This brief records a search for the pressure that brings the Fermi velocity of CuIrWMo (Pmm2) to 4.361 ×10⁵ m/s, to within 0.010 ×10⁵ m/s, using r2SCAN as implemented in VASP. The admissible settings are limited to 0, 5, 10 and 20 GPa.

A first calculation is made at 0 GPa, with the result 4.292 ×10⁵ m/s.

An extreme setting was used for the first run, and the resulting value fell short of the target. The remaining settings all lie on one side of it. Of these, 5 GPa came next and gave 4.357 ×10⁵ m/s. This lies within the tolerance, and the search ends here.